Search over strain along [110] under uniaxial stress for a given volume per atom in MgS (rock salt)

PBE calculations in VASP 6.6.1 are used to find at which strain along [110] under uniaxial stress the volume per atom of MgS (rock salt) equals 17.50 Å³, within 0.03 Å³. The accessible settings are limited to -3, -1.5, 0, +1.5 and +3 %, and no intermediate values can be run.

The search starts at 0 %, which gives 17.81 Å³. So far the result is too high, and stretching a crystal usually gives it more volume. This points to -1.5 % as the next setting, which yields 17.66 Å³. Using a straight line through the last two runs, the estimate is about -3.1 %. The nearest setting, -3 %, yields 17.51 Å³. Here the result falls within the tolerance, which concludes the search.